Which thickness of a film with (11-20) faces gives InHgPSe (R3m) an electron affinity of 4.247 eV, allowing 0.010 eV? The answer comes from calculations with r2SCAN, run in the unnamed code. Runs can only be done at 6.3, 8.4, 10.5 and 12.6 Å. Nothing in between is available.

At 8.4 Å, the first calculation yields 4.286 eV. The value is above the target. To find the direction, a second run is made at 12.6 Å, giving 4.551 eV. The value moved away from the target. Turning to the other side, at 6.3 Å, gives 4.249 eV. This meets the tolerance, which ends the search after three runs.